Which thickness of a film with (10-10) faces gives CdSe (wurtzite) the electron affinity we want?

At which thickness of a film with (10-10) faces does the electron affinity of CdSe (wurtzite) reach 4.248 eV, to within 0.040 eV? Calculations with r2SCAN in VASP can answer that. Not every setting is open to calculation. Runs can be carried out at 3.8, 7.6, 11.4 and 15.2 Å only.

The search opens at 15.2 Å, with a result of 4.524 eV. With the first run at a limit of the range and its value too high, the remaining candidates all lie on one side. Trying 11.4 Å next gives 4.404 eV. Heading the right way but not yet there, the next calculation goes on to 3.8 Å. It returns 3.709 eV. Since 3.8 Å and 11.4 Å bracket the target, 7.6 Å, which lies between them, comes next. The result is 4.233 eV. Close enough: the search is complete.